Let's find a crystal among 11 crystals of space group P-3m1 whose maximum zone-centre phonon frequency without LO shift is 189 cm⁻¹, within 20 cm⁻¹. We run SIESTA with LDA on one candidate at a time.

Earlier calculations give us the volume per atom of every candidate, as listed here:

| candidate | volume per atom (Å³) |
|---|---|
| PtPb2 | 24.965 |
| GaAu2BiO4 | 14.102 |
| GaAg2BiO4 | 14.305 |
| ReSeS | 17.527 |
| YSc2N3 | 11.928 |
| GaCu2BiO4 | 13.397 |
| Al3Pt2 | 15.695 |
| Al2SeS2 | 21.354 |
| ZrTiS4 | 19.192 |
| PtSnTe4 | 26.852 |
| In2Pb2Se5 | 25.807 |

For crystals of space group P-3m1, earlier results suggest that a larger volume per atom mostly goes with a lower maximum zone-centre phonon frequency without LO shift. That tells us which candidate to try. The first candidate is YSc2N3, which gives 628 cm⁻¹. The result exceeds the target, so a larger volume per atom is needed. Al2SeS2 has 21.354 Å³ and gives 520 cm⁻¹. Too high. PtSnTe4, whose volume per atom is 26.852 Å³, is larger in volume per atom and gives 169 cm⁻¹. This result is close enough to 189 cm⁻¹, which makes it the crystal we were after.